**Adjusting the biaxial strain in the (100) plane to obtain a target volume per atom for Al2InN3 (Cm)**

We searched for the biaxial strain in the (100) plane that brought the volume per atom of Al2InN3 (Cm) to 12.03 Å³, within 0.02 Å³, using PBE calculations performed with VASP 6.6.1. The grid of settings comprised -1.6, -0.8, 0, +0.8 and +1.6 % only.

A first calculation was made at 0 % and gave 12.26 Å³.

The result was too high. It is known that stretching a crystal usually gives it more volume. The search therefore moved to -1.6 %, and this run gave 12.02 Å³.

This lay close enough to the target of 12.03 Å³, and the search stopped after two runs.

An interpolation of the results indicated that exactly 12.03 Å³ would be obtained at roughly -1.533 %.